The question: which of 10 crystals of three elements has a refractive index of 2.486, within 0.030? The refractive index is calculated with LDA in the unnamed code, for one candidate at a time.

We start from known values. Earlier calculations give the band gap listed here for each candidate.

```json
[
  {"candidate": "SnSiO4", "structure": "Cmmm", "band gap (eV)": 2.41},
  {"candidate": "Si3SnC4", "structure": "P-43m", "band gap (eV)": 1.75},
  {"candidate": "WTeO6", "structure": "R-3", "band gap (eV)": 2.05},
  {"candidate": "HfTiO4", "structure": "P4/mmm", "band gap (eV)": 1.34},
  {"candidate": "AlInO3", "structure": "P6_3/mmc", "band gap (eV)": 2.50},
  {"candidate": "BaTiO3", "structure": "R3m", "band gap (eV)": 2.14},
  {"candidate": "MgZnTe2", "structure": "P-4m2", "band gap (eV)": 1.54},
  {"candidate": "CaSnF6", "structure": "Fm-3m", "band gap (eV)": 5.75},
  {"candidate": "Si3Ge3N8", "structure": "Imm2", "band gap (eV)": 2.14},
  {"candidate": "GaCuO2", "structure": "R-3m", "band gap (eV)": 1.18}
]
```

We use a rule from earlier results for crystals of three elements. A larger band gap usually comes with a lower refractive index. This guides the choice. First up is HfTiO4, with a result of 2.773. That is too high. So we pick a crystal with a larger band gap: BaTiO3, whose band gap is 2.14 eV. It gives 2.500. The search ends here. This crystal is the one.